### Selecting from films that contain indium by surface energy

The task is to find which of 11 films that contain indium has a surface energy of 0.637 J/m², within 0.090 J/m². The surface energy is calculated for one candidate at a time, with PBEsol in the unnamed code.

We begin from the mean nearest-neighbour distances obtained in earlier calculations, shown for each candidate in the table that follows.

```
candidate          crystal structure    film  mean nearest-neighbour distance (Å)
In3BiS6(010)                  P2_1/m   3.9 Å                               2.4545
Lu3InN4(010)                    C2/m   5.0 Å                               2.1853
Sc2InN3(10-10)                 P-3m1  11.1 Å                               2.1184
LaInO(100)                    P4/nmm  10.1 Å                               2.5003
Al3InN4(11-20)                  P3m1   6.4 Å                               1.8603
InBi(101)                     P4/nmm  13.8 Å                               3.0865
Al2GaIn2P5(11-20)                R3m   4.0 Å                               2.3368
InSb(100)                      I-4m2   8.7 Å                               2.9811
In6PN5(10-10)                   P31m  10.9 Å                               2.1477
InCuO2(11-20)                   R-3m   9.9 Å                               1.8941
Al2GaInP4(11-20)                 R3m   5.9 Å                               2.3628
```

For films that contain indium, earlier results indicate that the mean nearest-neighbour distance and the surface energy mostly move in opposite directions, with a larger mean nearest-neighbour distance going with a lower surface energy. We let this guide the search. Lu3InN4(010) is calculated first, and its surface energy is 2.618 J/m². The value is too high. A larger mean nearest-neighbour distance should help, so we take InBi(101), whose mean nearest-neighbour distance is 3.0865 Å, and obtain 0.387 J/m². Drawing a straight line through the last two results, we expect the target near a mean nearest-neighbour distance of 2.9855 Å. The closest remaining candidate is InSb(100) (2.9811 Å), which yields 0.415 J/m². Since the result is below the target, we turn to a crystal with a smaller mean nearest-neighbour distance, namely LaInO(100) (2.5003 Å). It gives 0.645 J/m². This is the crystal we were looking for, so the search ends here after four runs.